## Finding the biaxial strain in the (11-20) plane that gives Mg2Zn3CdSe6 (P3m1) a wanted strain normal to the plane

At which biaxial strain in the (11-20) plane does the strain normal to the plane of Mg2Zn3CdSe6 (P3m1) reach 0.96 %, within 0.10 %? This is answered with PBEsol calculations in VASP. The calculations are limited to -1, -0.5, +0.5 and +1 %, and no other settings are possible.

At −0.5 % the result is 0.50 %. The value so far is too low. Since a crystal that is stretched in a plane usually gets thinner across it, the next setting should lie on the side that corrects this, so the next run uses −1 %. It gives 1.03 %. With this, the target 0.96 % is met within the tolerance. The search is complete.